The target is a minimum direct gap of 0.643 eV, within 0.100 eV, among 13 crystals of space group R-3m. Each candidate's minimum direct gap is calculated in turn with HSE03 in VASP. The structures used here were relaxed beforehand with PBEsol.

For every candidate, the mean atomic mass is known in advance:

```json
[
  {"candidate": "Sc3AlN4", "mean atomic mass (u)": 27.23},
  {"candidate": "NaCoO2", "mean atomic mass (u)": 28.48},
  {"candidate": "LaOF", "mean atomic mass (u)": 57.97},
  {"candidate": "GaCuO2", "mean atomic mass (u)": 41.32},
  {"candidate": "AgBiSe2", "mean atomic mass (u)": 118.70},
  {"candidate": "Pb7Se3S4", "mean atomic mass (u)": 129.68},
  {"candidate": "Cs4NbGaCl12", "mean atomic mass (u)": 62.20},
  {"candidate": "KNa4LiSb2", "mean atomic mass (u)": 47.69},
  {"candidate": "KNa4AgSb2", "mean atomic mass (u)": 60.31},
  {"candidate": "KNa4AuSb2", "mean atomic mass (u)": 71.44},
  {"candidate": "Cs4TaGaCl12", "mean atomic mass (u)": 67.10},
  {"candidate": "Pb4SeS3", "mean atomic mass (u)": 125.49},
  {"candidate": "KNa4CuSb2", "mean atomic mass (u)": 54.77}
]
```

The choice of candidates rests on earlier results for crystals of space group R-3m: those with a higher mean atomic mass mostly have a smaller minimum direct gap. LaOF comes first. The calculation gives 5.650 eV. Above the target. Pb7Se3S4 has a higher mean atomic mass, 129.68 u, and gives 0.587 eV. This crystal is the one being sought, so the search ends after two runs.